Searching crystals that contain tin for a target maximum atomic spin moment

Out of 8 crystals that contain tin, we look for one with a maximum atomic spin moment of 1.78 μB, within 0.20 μB, and compute the maximum atomic spin moment one candidate at a time with PBE+U in VASP. We know the volume per atom of every candidate from earlier calculations. The table shows them.

| candidate | structure | volume per atom (Å³) |
|---|---|---|
| GdMn6Sn6 | P6/mmm | 17.88 |
| EuCo6Sn6 | P6/mmm | 16.89 |
| Eu6Al22Sn | Fm-3m | 21.86 |
| MnSn9O20 | C2/m | 12.32 |
| Sr3VSnO7 | I4mm | 13.96 |
| GdNb6Sn5 | R-3m | 21.30 |
| Ni3Sn4PbO12 | Im-3 | 12.01 |
| Fe2SnBiO6 | R3 | 12.65 |

If we look at earlier results for crystals that contain tin, a larger volume per atom mostly comes with a larger maximum atomic spin moment. We choose the next candidate with that in mind.

The first candidate is GdNb6Sn5, which gives 6.92 μB.

The result is above the target, so we go for a smaller volume per atom. With MnSn9O20, at 12.32 Å³, we get 3.18 μB.

Too high. We move to a smaller volume per atom and take Ni3Sn4PbO12, whose volume per atom is 12.01 Å³. It gives 1.79 μB.

That is the one we want, so we stop the search after three runs.